The search looks among 14 crystals that contain nitrogen for one with a density of states near the Fermi level of 0.497 states/eV per atom, within 0.010 states/eV per atom. Candidates are calculated one by one with LAK in VASP.

The following values of volume per atom come from earlier calculations on the candidates.

```
candidate          volume per atom (Å³)
ZrTiN2 (P-6m2)                    11.11
ZrHfCN (R3m)                      12.55
MoN (WC type)                     10.39
ZrTaCN (R3m)                      11.95
TaVCN (R3m)                       10.26
Ga2PN (P4/mmm)                    13.64
InBiN2 (P4/mmm)                   15.43
Ta2N (P-31m)                      13.67
HfV4N5 (I4/m)                      9.68
VMoN2 (P-6m2)                      9.60
Ti4CN3 (Pm-3m)                     9.90
Ti2WN3 (I4/mmm)                   10.00
HfN (zinc blende)                 14.87
Ti2N (P-31m)                      12.58
```

The choice among crystals that contain nitrogen is guided by earlier results. Within crystals that contain nitrogen, a larger volume per atom mostly comes with a lower density of states near the Fermi level.

A first calculation for HfN yields 0.297 states/eV per atom. Since the value is below the target, ZrHfCN is chosen for its smaller volume per atom of 12.55 Å³. Its result is 0.230 states/eV per atom. Against expectation, ZrHfCN gives a value further from the target. The volume per atom is not the whole story, and further candidates follow. With the value too low, the next candidate is VMoN2, with a smaller volume per atom (9.60 Å³). It yields 0.565 states/eV per atom. A straight line through the last two results puts the target at a volume per atom of about 10.20 Å³. TaVCN comes nearest among those left, at 10.26 Å³, and gives 0.429 states/eV per atom. The last two results, joined by a straight line, point to a volume per atom of about 9.93 Å³. Ti4CN3, at 9.90 Å³, is the closest left and gives 0.376 states/eV per atom. Contrary to the rule, Ti4CN3 leads away from the target. The volume per atom alone does not decide the outcome, and the search continues. Since the value is below the target, HfV4N5 is chosen for its smaller volume per atom of 9.68 Å³. Its result is 0.503 states/eV per atom. This is the crystal that was looked for, and the search ends.